# How the share of Sn replaced by Si sets the density of Ca3SnO (Pm-3m)

Using r2SCAN in VASP, we will search for the share of Sn replaced by Si at which the density of Ca3SnO (Pm-3m) comes to 3.8 g/cm³, allowing a deviation of 0.1 g/cm³. Before you choose, check which settings are available. The calculations exist only for 0, 25, 50, 75 and 100 %.

The first calculation, at 50 %, gives 3.2 g/cm³.
This value is below the target, and one point alone does not show the direction to move. A second run at 25 % gives 3.5 g/cm³.
The last step went the right way but not far enough, so we go further, to 0 %. This gives 3.8 g/cm³.
Since this lies within the tolerance, no further runs are needed.